# A target formation energy among crystals that contain hafnium

Which of 15 crystals that contain hafnium has a formation energy of -3.4646 eV/atom, within 0.1000 eV/atom? We calculate the formation energy for one candidate at a time with r2SCAN in VASP.

From earlier calculations, the mean nearest-neighbour distance of each candidate is already known, and the table below lists these values.

```
candidate            mean nearest-neighbour distance (Å)
Hf3Ta3C4 (P3m1)                                   2.1994
Hf2Mo2CN3 (R-3m)                                  2.2071
HfO2 (Pnma)                                       2.1281
HfS2 (fluorite)                                   2.6849
BaMgZrHfO6 (I-4)                                  2.1610
KScHf2O6 (I-42m)                                  2.1441
HfW3N4 (C2/m)                                     2.1848
HfWSiC (R3m)                                      2.2901
Hf2Ti2NbC5 (Imm2)                                 2.2146
Hf2SiGeO8 (I-4)                                   1.7861
Ba2SrHf2TiO9 (Cmmm)                               2.1726
Hf5NO4 (R-3m)                                     2.2680
MgHfN2 (I4_1/amd)                                 2.1895
ZrHfN2 (C2)                                       2.2444
HfSnS4 (Imma)                                     2.5490
```

For crystals that contain hafnium, earlier results suggest that the formation energy is mostly higher where the mean nearest-neighbour distance is larger. We let this guide the search. For the first candidate, HfW3N4, the calculation gives -0.6125 eV/atom. To bring the result down, we choose HfO2, whose mean nearest-neighbour distance is smaller at 2.1281 Å. The calculation gives -3.8073 eV/atom. The straight line through the last two results meets the target at a mean nearest-neighbour distance of about 2.1342 Å, so KScHf2O6, with 2.1441 Å, comes next. It gives -3.4571 eV/atom. This is the crystal we were looking for, and the search ends here.